### Finding a target electron affinity within films that contain gallium

We search 9 films that contain gallium for one with an electron affinity of 2.32 eV to within 0.03 eV. Candidates are calculated one after another using PBEsol in Quantum ESPRESSO.

As a starting point, the table below gives the band gap of each candidate, taken from earlier calculations.

```
candidate           crystal structure                   film  band gap (eV)
Al2Ga2InSb5(11-20)                R3m                  8.8 Å            0.6
AlGaAsN(11-20)                    R3m                  3.6 Å            2.1
Sc2AlGaN4(11-20)                 P3m1                  6.6 Å            2.2
AlGa2Sb2P(11-20)                 P3m1                  8.4 Å            0.7
Ga3SbAsP(010)                      Cm                  8.1 Å            0.9
Ga2Cu2Te3S(110)                     –  8 Å, S at the surface            1.0
AlGa4P5(100)                    I-4m2                  7.7 Å            1.1
GaB2N3(100)                      Imm2                  6.8 Å            2.0
Ga3As2P(100)                     Imm2                  5.9 Å            0.2
```

For films that contain gallium, earlier results indicate that the electron affinity is mostly smaller when the band gap is larger. The search makes use of this.

A first calculation for Ga2Cu2Te3S(110) yields 4.06 eV. This is too high, so a crystal with a larger band gap comes next: Sc2AlGaN4(11-20), whose band gap is 2.2 eV. It gives 2.33 eV. This crystal matches the target of 2.32 eV within the tolerance and is the one that was looked for.